Among 13 crystals of space group R-3m, one is sought whose transverse speed of sound equals 2.622 km/s within 0.200 km/s. The candidates are calculated one after the other with r2SCAN in VASP 6.6.1. The mean atomic mass is known for every candidate and is given in the following table.

| candidate | mean atomic mass (u) |
|---|---|
| Sc3AlN4 | 27.2 |
| ZrAl2B6 | 23.3 |
| YHg | 144.7 |
| Mg2AlGa3O8 | 29.5 |
| InBiTe2 | 144.8 |
| SiC | 20.0 |
| Sn2SO3 | 52.9 |
| CuScO2 | 35.1 |
| AuPt | 196.0 |
| Rh3Ge2Se2 | 87.4 |
| BaTiF6 | 37.4 |
| BaGeF6 | 40.5 |
| ScInN2 | 46.9 |

Among crystals of space group R-3m, the transverse speed of sound has in earlier results mostly fallen as the mean atomic mass rises, and the search is guided accordingly.

Starting with InBiTe2, the calculated transverse speed of sound is 1.788 km/s. Since the value is too low, a candidate with a lower mean atomic mass is chosen, namely Rh3Ge2Se2 (87.4 u). The calculation gives 2.608 km/s. This crystal is therefore the one sought, and the search ends.